Among 9 films that contain vanadium, we search for one whose density of states near the Fermi level equals 0.67 states/eV per atom to within 0.03 states/eV per atom. Each candidate is calculated in turn with PBEsol in the unnamed plane-wave code.

Earlier calculations give the mean nearest-neighbour distance of each candidate, as listed in the following table.

| candidate | crystal structure | film | mean nearest-neighbour distance (Å) |
|---|---|---|---|
| HfVN2(11-20) | P-6m2 | 7.3 Å | 2.02 |
| VCo6Ge6(10-11) | P6/mmm | 3.7 Å | 2.30 |
| NbVO4(110) | I4_1md | 9.4 Å | 1.89 |
| TiV2C2(11-20) | R-3m | 7.3 Å | 1.96 |
| TiVGe2(100) | Imm2 | 8.0 Å | 2.53 |
| NbVC2(11-20) | P-6m2 | 5.9 Å | 1.99 |
| Ti2VCN2(11-20) | P3m1 | 8.9 Å | 1.99 |
| V2AlC(10-10) | P6_3/mmc | 10.0 Å | 2.15 |
| V8Au(101) | I4/mmm | 11.6 Å | 2.44 |

The choice of candidates is guided by earlier results for films that contain vanadium, in which a larger mean nearest-neighbour distance usually came with a higher density of states near the Fermi level. For V2AlC(10-10), the first candidate, the calculated density of states near the Fermi level is 0.77 states/eV per atom. This is too high, so a crystal with a smaller mean nearest-neighbour distance is chosen next: HfVN2(11-20), with a mean nearest-neighbour distance of 2.02 Å. It gives 0.66 states/eV per atom. Since this result falls within the tolerance, this is the crystal that was sought, found after two runs.